## Search among crystals of four elements for a target isotopically pure lattice thermal conductivity at 300 K

Among 9 crystals of four elements, one with an isotopically pure lattice thermal conductivity at 300 K of 58 W/(m K) is sought. The tolerance is 2 W/(m K). Candidates are calculated one after another with PET-OMat-S in UPET.

The Debye temperature of each candidate is known from earlier calculations. The table lists these values.

```
candidate,structure,elastic Debye temperature (K)
AlGa2InSb4,Amm2,229.44
Al3BAsP3,Pmm2,525.57
MgCd3Te2Se2,P3m1,175.06
Zn2CdSeS2,I-4m2,276.20
Cd3HgTe2Se2,P3m1,159.44
BaCaLi2Sb2,P-3m1,265.17
B5SbAs3P,R3m,631.73
Ga7Sb2As2P3,R3m,313.05
AlGa2Sb2As,Imm2,277.67
```

For crystals of four elements, earlier results link Debye temperature and isotopically pure lattice thermal conductivity at 300 K. A higher value of one mostly comes with a higher value of the other. The choice of candidates follows this.

Cd3HgTe2Se2 is calculated first. It gives 1 W/(m K).

The result is too low. So the search turns to a higher Debye temperature. The choice is Ga7Sb2As2P3, at 313.05 K. Its result is 12 W/(m K).

The value is below the target. The next candidate should have a higher Debye temperature. Al3BAsP3 has 525.57 K, and it gives 23 W/(m K).

Too low a value calls for a higher Debye temperature. The next candidate is B5SbAs3P, at 631.73 K. The result is 213 W/(m K).

This search found no crystal that meets the target of 58 W/(m K). After four runs, the expected Debye temperature lies between 525.57 K and 631.73 K. None of the candidates not yet tried has a value there. The closest result came from Al3BAsP3, at 23 W/(m K).